This entry determines, by calculations with PBEsol in Quantum ESPRESSO 7.5, the strain along [111] under uniaxial stress that brings the maximum zone-centre phonon frequency without LO shift of C (diamond) to 1303.04 cm⁻¹ within 1.00 cm⁻¹. Runs can be performed only at -2.4, -1.2, 0, +1.2 and +2.4 %.

Starting at 0 %, one obtains 1305.83 cm⁻¹. With the value too high and only one run available, the direction is unknown, and a second run at +2.4 % returns 1300.45 cm⁻¹. From the last two runs, a linear estimate puts the target at about +1.2 %. At +1.2 %, the nearest setting to this, the result is 1303.21 cm⁻¹. This falls within the tolerance of the target, so the search ends.

The runs described above are listed below in the order in which they were carried out.

| strain (%) | max. phonon at Γ, no LO shift (cm⁻¹) |
|---|---|
| 0 | 1305.83 |
| 2.4 | 1300.45 |
| 1.2 | 1303.21 |